### Search for a wanted electron affinity among films with (11-20) faces

Out of 11 films with (11-20) faces, one with an electron affinity of 4.2 eV is wanted, within 0.1 eV. The electron affinity of each candidate is calculated separately, with SCAN in VASP 6.6.1. The calculations were performed on crystal structures previously relaxed with PBEsol. The following table gives the band gap of the candidates, based on earlier calculations.

```
candidate          crystal structure                    film  band gap (eV)
CsVBr3(11-20)               P6_3/mmc                   7.5 Å           1.74
Mg2AsI(11-20)                   P3m1                   4.1 Å           1.76
GeSn2Te2Se(11-20)               P3m1                   8.5 Å           0.65
AlIn2Sb3(11-20)                 P3m1                   9.1 Å           0.87
Mg2AsCl(11-20)                   R3m                   8.7 Å           1.26
NaSbTeSe(11-20)                  R3m                  10.6 Å           0.95
Si5Ge(11-20)                    P3m1         7.7 Å, H-capped           1.47
GaInN2(11-20)                      –  8 Å, In at the surface           1.01
Cd5Se2S3(11-20)                  R3m                   4.2 Å           2.36
Ga2CuAgO4(11-20)               P-6m2                   6.0 Å           0.73
B2PN(11-20)                     P3m1                   8.6 Å           1.03
```

Earlier results for films with (11-20) faces show that those with a larger band gap mostly have a smaller electron affinity. This guides the choice of candidates.

A first calculation for B2PN(11-20) gives an electron affinity of 3.8 eV. This is too low, so the next candidate has a smaller band gap: Ga2CuAgO4(11-20), whose band gap is 0.73 eV. It gives 4.2 eV. The result lies within the tolerance, which makes this the crystal the search set out to find.